Which strain along [0001] under uniaxial stress gives Ru4Si3Ge (R3) a uniaxial stress of -4.0 GPa, to within 0.8 GPa? This is determined by calculations with r2SCAN in GPAW. No settings other than -2.4, -1.2, +1.2 and +2.4 % can be run.

The search begins at -2.4 %, which gives -8.5 GPa.

Because more stretching needs more tensile stress, a value that is too low calls for a move toward +1.2 %. That run gives 3.9 GPa.

A straight line through the last two runs reaches the target at about -1.1 %. The nearest available setting is -1.2 %, which gives -4.1 GPa.

This matches the target within tolerance. Three runs in total.